The aim is to find the biaxial strain in the (001) plane for which Co4NiPd3 (Amm2) has a volume per atom of 11.888 Å³, to within 0.020 Å³. Calculations with PBEsol, carried out in VASP, serve this purpose. Results can be obtained at -3, -2, -1 and 0 %, and at no other settings.

The starting point is 0 %, which gives 12.128 Å³. It is known that stretching a crystal usually gives it more volume. As the value at this stage is too high, the search proceeds to -2 %, which gives 11.884 Å³. The target is thereby reached within the tolerance, and the search closes after two runs. Interpolating between the calculated points, the target of exactly 11.888 Å³ would be reached at approximately -1.97 %.